The question here is at which strain along [11-20] under uniaxial stress the volume per atom of Zn5SeS4 (R3m) reaches 20.388 Å³, within 0.007 Å³. It is answered with Stillinger-Weber calculations in LAMMPS 22 Jul 2025. For this question the available runs cover -2.25, -1.5, -0.75 and 0 % only.

The opening run is made at 0 % and comes out at 20.434 Å³. Given that stretching a crystal usually gives it more volume, a result that is too high calls for a move toward −0.75 %. The run there gives 20.387 Å³. This result lies within the tolerance, and the search ends. By interpolation, a setting of about −0.734 % would give exactly 20.388 Å³.